This entry records a search for the thickness of a film with (110) faces at which NiPt3S4 (Pmmm) has a mean nearest-neighbour distance of 2.2268 Å, to within 0.0010 Å. All runs use SevenNet-0 in SevenNet. It should be recorded that runs were possible at 6, 9, 12 and 14.9 Å and at no other settings.

Starting at 12 Å, the calculation yielded 2.2471 Å. As the value is too high and the direction is not yet known, a second point was calculated at 9 Å. The result was 2.2365 Å. The change was in the right direction but insufficient, so the setting was moved further, to 6 Å. It gave 2.2268 Å. The target is thus met within the tolerance, and the search concludes.

A complete record of the runs, arranged in the order in which they were performed, is given below.

```
thickness (Å)	mean nearest-neighbour distance (Å)
12	2.2471
9	2.2365
6	2.2268
```